# Which strain along [0001] under uniaxial stress gives Al3AsPN (P3m1) the wanted uniaxial stress

Goal: find the strain along [0001] under uniaxial stress at which the uniaxial stress of Al3AsPN (P3m1) reaches -5.06 GPa, within 0.50 GPa. Calculations with r2SCAN+D4 in VASP are used to answer this. Only -2.4, -1.2, +1.2 and +2.4 % are available as settings for the runs.

A first run is made at +2.4 % and gives 5.12 GPa. With the value too high and the fact that more stretching needs more tensile stress, -1.2 % is the next setting to run. It yields -2.53 GPa. Drawing a straight line through the two latest results puts the target at about -2.4 %, so -2.4 % is used as the nearest available setting. Result: -4.90 GPa. This meets the tolerance. Search finished.